**The biaxial strain in the (11-20) plane at which YAlO3 (P6_3/mmc) reaches the wanted density**

To find the biaxial strain in the (11-20) plane at which YAlO3 (P6_3/mmc) has a density of 4.32 g/cm³ (within 0.01 g/cm³), I did a series of PBE runs with GPAW. Bear in mind that the only settings available for runs are 0, +1.5, +3 and +4.5 %.

The first run, at 0 %, gave 4.54 g/cm³.

Because stretching a crystal usually lowers its density, a value that is too high tells you which side of the range to search. I therefore went to +1.5 % and got 4.47 g/cm³.

Going by a straight line through the two most recent runs, the target should lie near +4.7 %. I used the nearest available setting, +4.5 %, which gave 4.32 g/cm³.

That falls within the tolerance, so no further runs were needed.